Determining the pressure needed for a given lattice parameter c of SrTiO3 (P4mm)

Here the aim is to adjust the pressure until the lattice parameter c of SrTiO3 (P4mm) comes within 0.0070 Å of 3.9218 Å. Each run is a calculation with MACE-MPA-0 in MACE. It should be kept in mind that runs are possible at 0, 1.5, 3 and 6 GPa and at no other settings.

Our starting point is 0 GPa, which gives 3.9859 Å. Our result is too high, and we use what is known to decide the next step. As pressure usually shortens the lattice parameters, the appropriate setting is 3 GPa. With it we obtain 3.9383 Å. The change went the right way but fell short. A further step, to 6 GPa, yields 3.9030 Å. No available setting gives a result within the tolerance. The neighbouring settings 3 GPa and 6 GPa give results on either side of the target of 3.9218 Å, yet both miss it. Of these, 3 GPa comes closest, with 3.9383 Å. Interpolating linearly between them, we would expect the target at about 4.4 GPa.